The question is at which strain along [0001] under uniaxial stress the mean nearest-neighbour distance of CoRu (P3m1) comes to 2.5436 Å, within 0.0020 Å. It was answered by calculations with MACE-MPA-0 using MACE. Calculations can be performed only at the following settings: -0.8, 0, +0.8 and +1.6 %.

The first run, at +1.6 %, gave 2.5554 Å. The result up to this point was too high. This, together with the fact that stretching a crystal usually moves its atoms apart, led to 0 % being calculated next, and 2.5345 Å was obtained. A straight line through the last two runs reaches the target at about +0.70 %. The nearest available setting, +0.8 %, gave 2.5449 Å. With this, the target was reached to within the tolerance after three runs in total.